Tuning the mean nearest-neighbour distance of MnS (R-3m) by biaxial strain in the (0001) plane

The question is at which biaxial strain in the (0001) plane the mean nearest-neighbour distance of MnS (R-3m) reaches 2.5496 Å, within 0.0020 Å. We answer it with SevenNet-0 calculations in SevenNet 0.13.0. Only the settings -3.6, -2.4, -1.2 and 0 % can be used here, so any value in between has to be judged from these runs.

Run 1 is at 0 % and yields 2.5633 Å.
At this point the result is too high. It is known that stretching a crystal usually moves its atoms apart. Following that, the next run uses -2.4 %, and the value there is 2.5375 Å.
Fitting a straight line to the last two runs gives about -1.3 %. The nearest available setting, -1.2 %, yields 2.5507 Å.
That meets the target within the tolerance, which ends the search after three runs.